### Matching a required density within crystals that contain oxygen

Among 11 crystals that contain oxygen, which one has a density of 6.8 g/cm³ to within 0.1 g/cm³? I find out by calculating candidates one by one with PET-OMat-S, in UPET 0.3.1. I list the candidates with their mean atomic mass, which is known in advance.

| candidate | structure | mean atomic mass (u) |
|---|---|---|
| Hf3NbO8 | Pm-3m | 63.03 |
| CrCuSn2O6 | R3 | 44.90 |
| BaHfFe2O6 | R3 | 52.35 |
| K3TaNb2O9 | P4/mmm | 41.87 |
| Mg4CdO5 | I-4m2 | 28.96 |
| CaCo2O4 | Pnma | 31.71 |
| TiSi3O8 | P-4m2 | 21.68 |
| BaSr2Ti3O9 | P4/mmm | 40.01 |
| La2CrFeO6 | Fm-3m | 48.17 |
| WTeO6 | P2_1 | 50.93 |
| BaSrRu2O6 | Imm2 | 52.31 |

For crystals that contain oxygen, earlier results show that a higher density mostly comes with a higher mean atomic mass. This guides my choice among the candidates. I start with K3TaNb2O9 and obtain 5.2 g/cm³. The value falls short of the target. Next comes BaSrRu2O6, with a higher mean atomic mass of 52.31 u, and it gives 6.7 g/cm³. So this is the crystal the search was meant to find.